Adjusting share of Co replaced by Ir to reach a chosen Drude plasma energy in AlCo (CsCl type)

Which share of Co replaced by Ir brings the Drude plasma energy of AlCo (CsCl type) to 4.27 eV, within 0.02 eV? Calculations with PBEsol, done in VASP 6.6.1, settle this. The choice of setting is limited to 0, 33.3, 66.7 and 100 %.

The search starts at 100 %. The result is 4.39 eV. The first run used a setting at one end of the range. Its value was too high. Only settings on one side remain. The next run uses 33.3 %. It gives 4.17 eV. A linear estimate from the last two runs gives about 64 %. The run is made at 66.7 %, the nearest setting. Result: 4.28 eV. This is close enough. The search stops.

The table gives every run in sequence.

```
share replaced (%),Drude plasma energy (eV)
100,4.39
33.3,4.17
66.7,4.28
```